The task is to find a crystal with an ionisation energy of 6.651 eV, within 0.090 eV, among 9 sheets that contain cadmium. Calculations run one by one with HSE06 in VASP 6.6.1. The input structures had been relaxed with PBE+D3(BJ) first.

Table of band gaps, one per candidate, from earlier calculations:

\begin{tabular}{lrr}
\hline
candidate & form & band gap (eV) \\
\hline
CdPbI4 & 2 layers & 3.048 \\
MgCdBr2Cl2 & single layer & 4.922 \\
MgCdCl4 & 2 layers & 5.564 \\
CdF2 & single layer & 5.895 \\
CdCl2 & parallel, Cl over a deeper Cl & 5.171 \\
CdI2 & 2 layers & 3.310 \\
Cd2AsI & single layer & 1.073 \\
CdBr2 & single layer & 4.524 \\
ZnCdP2S6 & 2 layers & 3.251 \\
\hline
\end{tabular}

Earlier results for sheets that contain cadmium show a trend. Those with a larger band gap mostly have a higher ionisation energy. This guides the choice of the next candidate.

First: CdF2. Result: 10.373 eV. Too high. So the next pick has a smaller band gap. CdPbI4, with 3.048 eV, gives 6.652 eV. The target was 6.651 eV. This crystal meets it. No further candidates are needed.